Among 8 crystals of space group P6_3/mmc, we looked for a bulk modulus of 227.2 GPa, within 6.0 GPa. The bulk modulus was computed with MACE-MPA-0 in MACE for one candidate at a time. The table below lists the mean nearest-neighbour distance of each candidate from earlier calculations.

```
candidate  mean nearest-neighbour distance (Å)
Al                                        2.84
Nb3AlC2                                   2.31
LaZnPd2                                   2.78
V2InN                                     2.22
TiCrN2                                    2.08
YN                                        2.33
In2Cd2O5                                  2.19
LiIn2Cu3                                  2.56
```

Among crystals of space group P6_3/mmc, a larger mean nearest-neighbour distance mostly goes with a lower bulk modulus, according to earlier results. This trend guided the search.

We began with Nb3AlC2, which gives 218.1 GPa. To raise the result, we chose V2InN, whose mean nearest-neighbour distance is smaller (2.22 Å). This gives 111.0 GPa. V2InN does not follow the rule of thumb, since its result lies further from the target. The mean nearest-neighbour distance is not the only factor. To raise the result, we chose TiCrN2, whose mean nearest-neighbour distance is smaller (2.08 Å). This gives 224.4 GPa. The result is within the tolerance, so the search ends with this crystal after three runs.